Matching the band gap of Cd4TeSeS2 (Cm) to a target through the biaxial strain in the (001) plane

Question: which biaxial strain in the (001) plane gives Cd4TeSeS2 (Cm) a band gap of 1.11 eV, to within 0.01 eV? Runs with GPAW at the HSE06@PBE level settle it. All crystal structures had been relaxed with r2SCAN before these calculations. The possible settings are -3, -2, -1 and 0 %, and no others.

A first calculation at 0 % yields 1.18 eV. Since the first run was already at an end of the range and came out too high, all remaining settings lie on one side. −2 % is next and gives 1.10 eV. The result is within tolerance, which ends the search after two runs. Exactly 1.11 eV would follow at roughly −1.75 %, interpolated between runs.